**Searching crystals of space group P-6m2 that contain oxygen for a target Young's modulus**

The task is to find, among 11 crystals of space group P-6m2 that contain oxygen, a crystal with a Young's modulus of 40.8 GPa, to within 4.0 GPa. Each candidate is calculated separately with MACE-MPA-0 in MACE. Previous calculations provide the mean nearest-neighbour distance of each candidate. The table lists them.

| candidate | mean nearest-neighbour distance (Å) |
|---|---|
| Ga2InCuO4 | 2.00 |
| AlGaIn2O6 | 1.98 |
| La2FeBiO6 | 2.20 |
| Y2MnNiO6 | 2.00 |
| Sc2AgAuO4 | 2.10 |
| MgIn2SnO6 | 2.07 |
| MnAlIn2O6 | 1.98 |
| GaInBi2O6 | 2.11 |
| GaInCu2O4 | 1.93 |
| YGaIn2O6 | 2.11 |
| KCa4AsO3 | 2.39 |

Earlier results for crystals of space group P-6m2 that contain oxygen show that those with a larger mean nearest-neighbour distance mostly have a lower Young's modulus. This guides the choice of the next candidate. The first candidate is AlGaIn2O6. Its Young's modulus comes out as 201.2 GPa. The result exceeds the target. We pick a crystal with a larger mean nearest-neighbour distance, KCa4AsO3 at 2.39 Å, and obtain 42.1 GPa. This is the crystal the search was looking for.